This search looks for the pressure that gives KInP2S7 (C2) a mean nearest-neighbour distance of 2.191 Å, within 0.001 Å. All runs use PBEsol in the unnamed code. The choice is limited to 0, 0.5, 1 and 2 GPa. Runs at other settings are not possible.

First setting 0 GPa. The value comes out as 2.205 Å. Pressure usually brings the atoms closer together. The value so far is too high. So 1 GPa is tried next. It gives 2.198 Å. A straight line through the last two runs reaches the target at about 2.00 GPa. The nearest available setting is 2 GPa. It gives 2.190 Å. The target was 2.191 Å. This result is within the tolerance. No further runs are needed.